Among 10 crystals of space group R3m that contain selenium, one is sought whose minimum direct gap lies within 0.060 eV of 1.659 eV. Candidates are calculated one after the other, using PBE+D3(BJ) in VASP 6.6.1.

For each candidate, the volume per atom is known from earlier calculations. The values follow.

| candidate | volume per atom (Å³) |
|---|---|
| MoSe2 | 19.696 |
| Sc2TeSe2 | 24.664 |
| Zn2TeSe | 25.399 |
| K4PbSeC | 36.753 |
| Al2SeS | 22.905 |
| InSe | 29.316 |
| InSb3Se3S3 | 24.572 |
| ZnCdSe2 | 25.596 |
| InBiSe3 | 26.622 |
| WSe2 | 19.884 |

Within crystals of space group R3m that contain selenium, the minimum direct gap is mostly smaller where the volume per atom is larger. Earlier results show this trend. It guides which candidate comes next.

The search starts with InBiSe3. The result is 0.771 eV.

Too low. WSe2 is chosen next for its smaller volume per atom of 19.884 Å³. The result is 1.667 eV.

This crystal is the match. The search took two runs.